Matching a target minimum direct gap within crystals that contain tin

Calculations with mBJ in VASP are used, one candidate at a time, to find which of 9 crystals that contain tin reaches a minimum direct gap of 3.05 eV, allowing 0.10 eV. Structural relaxation was done separately, with r2SCAN+rVV10, prior to the calculations reported here. For each candidate, the table gives the mean atomic mass, which is known in advance.

```
candidate	mean atomic mass (u)
GeSnO2 (P4mm)	56
Sn8TeO7 (Cm)	74
GeSnPb2F8 (P4mm)	63
GeSnTeSe (Pmc2_1)	99
CdSnO2 (P4mm)	66
Ca2GeSnF8 (P4mm)	35
ZnSnO2 (P4mm)	54
Sn8TeS7 (Cm)	81
MgSnO2 (P4mm)	44
```

Earlier results for crystals that contain tin show that those with a higher mean atomic mass mostly have a smaller minimum direct gap, and this guides the choice of candidates. The first candidate is Sn8TeO7, with a calculated minimum direct gap of 1.69 eV. That is too low, so a crystal with a lower mean atomic mass is chosen next: ZnSnO2, whose mean atomic mass is 54 u. It gives 2.73 eV. Following a straight line through the last two results, the target should lie at a mean atomic mass of about 48 u. The nearest candidate still available is MgSnO2, with 44 u, and it gives 3.08 eV. With this the result falls inside the tolerance, which identifies the crystal that was looked for.